I search for the share of Lu replaced by Sc at which the lattice parameter a of LuOs2 (P6_3/mmc) comes to 5.2926 Å, accepting a deviation of 0.0040 Å. Each run is a PET-OMat-S calculation in UPET. Runs are only possible at 0, 25, 50, 75 and 100 %.

My first calculation is at 75 %, and the result is 5.2363 Å. Too low. I need a second run to see which way to move, and at 100 % I obtain 5.2176 Å. The direction was wrong, so my next run is at 25 %, on the opposite side, giving 5.2735 Å. Since the last step helped but did not reach the target, I go further, to 0 %. The result is 5.2932 Å. The run at 0 % gives 5.2932 Å, which lies within the tolerance. So the answer is 0 %, found in four runs. Interpolation between the runs places exactly 5.2926 Å near 0.8 %.

All runs from the steps above are listed below in the order I made them.

```
share replaced (%)	a (Å)
75	5.2363
100	5.2176
25	5.2735
0	5.2932
```